Among 8 crystals that contain cadmium, the one with a maximum zone-centre phonon frequency without LO shift of 589.1 cm⁻¹, within 30.0 cm⁻¹, was sought. The maximum zone-centre phonon frequency without LO shift was calculated for one candidate at a time with PBEsol in the unnamed plane-wave code. The following table gives the known mean atomic mass of every candidate.

| candidate | structure | mean atomic mass (u) |
|---|---|---|
| Cd4HgSe5 | Imm2 | 104.5 |
| VCdO3 | P4mm | 42.3 |
| Mg4CdSe4S | Imm2 | 55.8 |
| CaCdSi2O6 | C2/c | 30.5 |
| Mg2Zn3CdO6 | Cm | 37.8 |
| Zn2CdO3 | Imm2 | 48.5 |
| CdCu2SiO4 | Ama2 | 41.4 |
| KCdSb | P4/nmm | 91.1 |

In the search, use was made of the tendency, seen in earlier results for crystals that contain cadmium, of a higher mean atomic mass to go mostly with a lower maximum zone-centre phonon frequency without LO shift. A value of 341.3 cm⁻¹ was obtained for the first candidate, Mg4CdSe4S. Too low a result led to the choice of a crystal with a lower mean atomic mass, namely Mg2Zn3CdO6 (37.8 u), which yielded 577.0 cm⁻¹. This crystal was therefore identified as the one sought, after two runs.